Using LDA in VASP 6.6.1, we search for the pressure at which the lattice parameter a of Zr2HfO6 (Immm) equals 3.527 Å within 0.002 Å. The available settings are limited to 0, 2.5, 5 and 7.5 GPa.

Run 1 at 0 GPa gives 3.548 Å.

It is known that pressure usually shortens the lattice parameters. With the value too high, the next setting is 5 GPa, and it gives 3.527 Å.

This is close enough to the target, and the search ends after two runs.